**Setting the volume per atom of WMoP2Br2 (P-6m2) through the pressure**

The aim is to find the pressure at which WMoP2Br2 (P-6m2) has a volume per atom of 17.711 Å³, to within 0.040 Å³. Calculations use PBE+D3(BJ) in VASP. Calculations can be done at 0, 1, 2 and 4 GPa only.

At 0 GPa, the first run gives 17.950 Å³. The last result is too high, and pressure lowers the volume per atom. The next setting is 1 GPa. It yields 17.711 Å³. That is close enough to 17.711 Å³. No further runs are needed.